## Finding the biaxial strain in the (001) plane that gives Ba2ZrSnO6 (P4/mmm) a chosen band gap

For Ba2ZrSnO6 (P4/mmm), we search for the biaxial strain in the (001) plane that brings the band gap to 3.54 eV, allowing a deviation of 0.03 eV. All runs use mBJ in VASP 6.6.1. These calculations start from structures that had already been relaxed with PBEsol. Only the following settings are available for runs: -2.4, -1.2, 0, +1.2 and +2.4 %.

The run at +2.4 % comes first and gives 3.21 eV. An initial calculation at the limit of the range gave a value below the target. Only settings in one direction are therefore left, and 0 % follows with 3.48 eV. Not far enough yet. The next setting along the same direction is -2.4 %, and it gives 3.76 eV. The results at -2.4 % and 0 % bracket the target. A run at -1.2 %, between the two, yields 3.62 eV. The available settings -1.2 % and 0 % are neighbours, and the target of 3.54 eV lies between their results, yet neither result is within the tolerance. The closest of the two is 0 %, with 3.48 eV. A straight line between the two results reaches the target at about -0.5 %.